Adjusting biaxial strain in the (0001) plane to reach a set strain normal to the plane for In3P2N (P3m1)

This report covers a search for the biaxial strain in the (0001) plane that gives In3P2N (P3m1) a strain normal to the plane of 0.589 % within 0.100 %, based on SevenNet-l3i5 calculations in SevenNet 0.13.0. The available settings are limited to -1.6, -0.8, +0.8 and +1.6 %, and no runs are possible in between.

The initial calculation is made at +0.8 % and returns −0.504 %. The result so far is too low, and a crystal that is stretched in a plane usually gets thinner across it. On that basis the search continues with −1.6 %, which returns 1.044 %. By a linear estimate the target lies at about −0.89 %. The nearest setting, −0.8 %, is run next and gives 0.521 %. This agrees with the target within tolerance, which ends the search.